The goal is a longitudinal speed of sound of 12.81 km/s, within 0.30 km/s, and the candidates are 12 crystals that contain boron. Calculations with PET-OMAD-S in UPET 0.3.1 are done for one candidate at a time.

Earlier calculations give the mean nearest-neighbour distance of each candidate, as listed below.

| candidate | structure | mean nearest-neighbour distance (Å) |
|---|---|---|
| Al3Ga2BP6 | P3m1 | 2.26 |
| VAlB | Cmcm | 2.08 |
| Ga2BP3 | Cc | 2.10 |
| GaBAs2 | R3m | 2.17 |
| AlB2P3 | Imm2 | 2.03 |
| CuBSe2 | P3m1 | 2.11 |
| Zr2VB6 | R-3m | 1.99 |
| B3PN2 | Imm2 | 1.64 |
| BaB6 | Pm-3m | 1.94 |
| BSi2Sb | I-42d | 2.17 |
| B2PN | P-4m2 | 1.73 |
| TiB2 | P6/mmm | 1.95 |

Earlier results for crystals that contain boron show that those with a larger mean nearest-neighbour distance mostly have a lower longitudinal speed of sound. This guides the choice of candidates.

A first calculation for Al3Ga2BP6 gives a longitudinal speed of sound of 6.90 km/s. Since the value is too low, the next choice is BaB6, with a smaller mean nearest-neighbour distance of 1.94 Å. The result is 8.87 km/s. That is too low. A candidate with a smaller mean nearest-neighbour distance is needed, so B3PN2 (1.64 Å) comes next and gives 12.87 km/s. With this result, the search for a crystal near 12.81 km/s is complete.